Si2C3 (R3m): locating the biaxial strain in the (11-20) plane that yields a chosen mean nearest-neighbour distance

Using PBEsol in Quantum ESPRESSO, runs on Si2C3 (R3m) are made at several values of biaxial strain in the (11-20) plane until the mean nearest-neighbour distance comes to 1.7242 Å, within 0.0030 Å. The accessible settings are limited to -3, -2, -1 and 0 %, and the answer is therefore confined to these values.

The first run, at 0 %, gave 1.7321 Å. It is known that stretching a crystal usually moves its atoms apart. As the present value is too high, the search moved to -2 %, which gave 1.7060 Å. The last two results, joined by a straight line, indicate roughly -0.6 %. At -1 %, the closest setting, the result was 1.7189 Å. The target of 1.7242 Å is bracketed by the results for -1 % and 0 %, which are neighbours among the available settings. Both miss the tolerance, so no setting is accepted. The result for -1 % is the closest, at 1.7189 Å. By linear interpolation the target would be reached at about -0.6 %.

The runs described above are listed below in the order in which they were carried out.

```
strain (%)  mean nearest-neighbour distance (Å)
0                                        1.7321
-2                                       1.7060
-1                                       1.7189
```